# Hf5TiN6 (P4/mmm): the strain along [100] under uniaxial stress required for a specified uniaxial stress

We searched for the strain along [100] under uniaxial stress that brought the uniaxial stress of Hf5TiN6 (P4/mmm) to -7.65 GPa, within 0.80 GPa, using PBEsol calculations performed with Quantum ESPRESSO. The grid of settings comprised -2, -1, +1 and +2 % only.

Starting at +1 %, we obtained 3.67 GPa.

The value obtained so far was too high. Since more stretching needs more tensile stress, the next run used -2 %, which gave -8.21 GPa.

The value was within the tolerance, and the search was complete after two runs.

Between the runs, interpolation gave about -1.86 % as the setting for exactly -7.65 GPa.